Which strain along [0001] under uniaxial stress gives YSc4N5 (R-3m) the wanted uniaxial stress

For YSc4N5 (R-3m), the strain along [0001] under uniaxial stress is changed until the uniaxial stress comes to -1.82 GPa, within 0.40 GPa. Method: PBEsol. Program: VASP. Runs are available only at -1, -0.5, +0.5 and +1 %.

Starting at +1 % gives 3.76 GPa.

Current value: too high. It is known that more stretching needs more tensile stress. That points to +0.5 %, which gives 1.89 GPa.

A straight line through the last two runs reaches the target at about -0.49 %. The nearest setting available is -0.5 %. It gives -1.89 GPa.

That is close enough to -1.82 GPa. Search done after three runs.